## Which strain along [001] under uniaxial stress gives W2Si3Ge (Cm) the density I want

Goal: a density of 10.37 g/cm³ for W2Si3Ge (Cm), within 0.01 g/cm³, by adjusting the strain along [001] under uniaxial stress. Calculations: r2SCAN, VASP. The only settings available for runs are -1, 0, +1 and +2 %.

The first run, at 0 %, gives 10.50 g/cm³. The result so far is too high. Since stretching a crystal usually lowers its density, I moved to +1 %, which gives 10.43 g/cm³.

The linear estimate from the last two points is about +1.9 %. I ran the closest available setting, +2 %, and got 10.37 g/cm³. This meets the target of 10.37 g/cm³ within the tolerance, and I stopped after three runs.

I have put every run from the steps above into the following table, in the order they were made.

| strain (%) | density (g/cm³) |
|---|---|
| 0 | 10.50 |
| 1 | 10.43 |
| 2 | 10.37 |